# Matching a target formation energy within crystals that contain niobium

Goal: one of 11 crystals that contain niobium with a formation energy of -0.7413 eV/atom, within 0.1000 eV/atom. Candidates are calculated singly with r2SCAN in GPAW 26.7.0. For each candidate, the mean nearest-neighbour distance from earlier calculations is:

```
candidate	mean nearest-neighbour distance (Å)
TaNbO5 (Pmc2_1)	1.845
NbN (WC type)	2.228
TaNb3C4 (Pm-3m)	2.237
NbVSi2 (R-3m)	2.475
Ba2NbBiO6 (Amm2)	2.136
NbCu3Se4 (I-42m)	2.417
ZrNb5N6 (Cmmm)	2.184
HfTa2NbMo4 (P4/mmm)	2.798
NbPtIrW (Pmm2)	2.764
TaNb2N3 (I4/mmm)	2.159
NbWC (P4/nmm)	2.094
```

I choose the next candidate using a trend seen earlier for crystals that contain niobium: where the mean nearest-neighbour distance is larger, the formation energy is mostly higher as well. The search begins with NbN. Its formation energy is -1.3480 eV/atom. That is too low, so I take a crystal with a larger mean nearest-neighbour distance next: NbVSi2, whose mean nearest-neighbour distance is 2.475 Å. It gives -0.1159 eV/atom. Drawing a straight line through the last two points, I expect the target near a mean nearest-neighbour distance of 2.350 Å. I take NbCu3Se4, at 2.417 Å the nearest one left, and get -0.4625 eV/atom. That is too high, so I take a crystal with a smaller mean nearest-neighbour distance next: TaNb3C4, whose mean nearest-neighbour distance is 2.237 Å. It gives -0.7146 eV/atom. With this crystal the search is complete after four runs.